# Data on TiCdH3F3 (Pmmm): density versus strain along [010] under uniaxial stress

This section follows a search for the strain along [010] under uniaxial stress that brings the density of TiCdH3F3 (Pmmm) to 2.987 g/cm³, with a tolerance of 0.007 g/cm³, based on PBEsol runs in GPAW 26.7.0. Runs are available at -2.4, -1.2, 0, +1.2 and +2.4 % and at no other settings, which means the setting in question can only be one of these.

The search begins at −2.4 %, where the result is 3.114 g/cm³. It is known that stretching a crystal usually lowers its density. With the current value too high, this pointed the search toward 0 %, and the run there gave 3.047 g/cm³. A straight line through the last two runs reaches the target at about +2.1 %, so the nearest available setting, +2.4 %, is taken next and gives 2.983 g/cm³. This lies within the tolerance, so the search ends here after three runs.